Here we search 14 crystals that contain magnesium for an elastic constant C12 of 36.8 GPa, to within 2.0 GPa. Each candidate is calculated in turn with MACE-MPA-0, using MACE.

Earlier calculations already give the mean nearest-neighbour distance of each candidate:

| candidate | mean nearest-neighbour distance (Å) |
|---|---|
| BaMg2Sb2 (P-3m1) | 3.0262 |
| MgSe (rock salt) | 2.7502 |
| Mg2ZnCdO4 (P4mm) | 2.0915 |
| Mg2ZnCuO4 (P4mm) | 2.1233 |
| Mg3Pd3As4 (P-43m) | 2.5711 |
| CaMgPt6O8 (Pm-3) | 2.1185 |
| MgGeN2 (R3m) | 1.8984 |
| Mg4SiSnO8 (P3m1) | 1.8808 |
| MgZn2Te3 (P3m1) | 2.7172 |
| MgTiPd2 (P4/mmm) | 2.7409 |
| MgHgS2 (P3m1) | 2.5060 |
| Mg3Te2Se (P3m1) | 2.7047 |
| Ba2MgTeO6 (Fm-3m) | 2.1762 |
| Mg4HfGeO8 (P3m1) | 1.9206 |

For crystals that contain magnesium, earlier data suggest the mean nearest-neighbour distance and the elastic constant C12 mostly move in opposite directions: a larger mean nearest-neighbour distance usually means a lower elastic constant C12. This steers the search.

The search opens with CaMgPt6O8, and the result is 139.0 GPa.

That is too high, so a crystal with a larger mean nearest-neighbour distance is next: MgSe, whose mean nearest-neighbour distance is 2.7502 Å. It gives 35.5 GPa.

This crystal fits the target, and the search ends here.